To find the pressure at which Zr (hcp) had a mean nearest-neighbour distance of 3.145 Å, within 0.003 Å, a series of r2SCAN calculations was run in the unnamed plane-wave code. The calculations were restricted to the settings 0, 2, 4 and 6 GPa, and no other values were accessible.

At 0 GPa, the first run gave 3.186 Å.

The result up to this point had been too high. As pressure usually brings the atoms closer together, 2 GPa lay on the side that should correct this, and it gave 3.165 Å.

A linear estimate from the last two runs put the target at about 3.9 GPa, so the next run was made at the nearest available setting, 4 GPa. It gave 3.146 Å.

Since this fell within the tolerance, the search stopped after three runs.